Solution: choosing one of the point defects in crystals that contain silicon by its substitution energy

Question: which of these 12 point defects in crystals that contain silicon reaches a substitution energy of 0.436 eV, within 0.100 eV? I answer it by calculating candidates one by one with PBEsol in VASP. The table below shows the change in volume per atom for every candidate, taken from earlier calculations.

```
candidate,crystal structure,defect,change in volume (%)
CrSi2,P6_222,"Re-doped, cell of 27 atoms",1.56
W2MoSi6,Fmmm,"In-doped, cell of 27 atoms",2.41
SnSiO4,Cmmm,"Ga-doped, +2% biaxial strain in the (001) plane, cell of 24 atoms",-1.61
Si3Ge3N8,Cc,"B-doped, cell of 28 atoms",-4.22
CaIn2Si2,Cmm2,"As-doped, cell of 30 atoms",0.97
Si2N2O,Cmc2_1,"As-doped, cell of 30 atoms",2.46
CoSi2,fluorite,"Pd-doped, cell of 24 atoms",2.67
MgSiN2,P3m1,"C-doped, cell of 36 atoms",0.38
LaCuSi,P6_3/mmc,"Sn-doped, cell of 24 atoms",2.12
Sc2Si2O7,C2/m,"Sr-doped, cell of 33 atoms",3.45
TiSi2,Cmcm,"In-doped, cell of 30 atoms",2.33
HfSiO4,I4_1/amd,"Y-doped, cell of 36 atoms",2.18
```

Among point defects in crystals that contain silicon, a larger change in volume per atom has mostly gone with a higher substitution energy in earlier results, and this guides my choice.

I start with C-doped MgSiN2, whose substitution energy comes out as 2.674 eV. To bring the value down I need a smaller change in volume per atom, so I calculate Ga-doped SnSiO4 (-1.61 %) and find 0.682 eV. Too high. I move to a smaller change in volume per atom and choose B-doped Si3Ge3N8 (-4.22 %), which gives 0.371 eV. This is the crystal I was looking for, found after three runs.